At which share of In replaced by Al does the lattice parameter a of GaIn2As3 (Imm2) come to 7.0141 Å within 0.0200 Å? This was determined from a series of PBEsol calculations performed with the unnamed code. Runs are available at 0, 25, 50, 75 and 100 % and at no other settings.

A calculation at 25 % gives a value of 7.1931 Å. Since the first value is above the target and its dependence on the setting is not yet known, a second run at 50 % was made. The result is 7.1017 Å. The last two values, joined by a straight line, point to about 74 %. Since 75 % is the closest available setting, it was used next and gives 7.0230 Å. This lies within the tolerance, and the search ends here.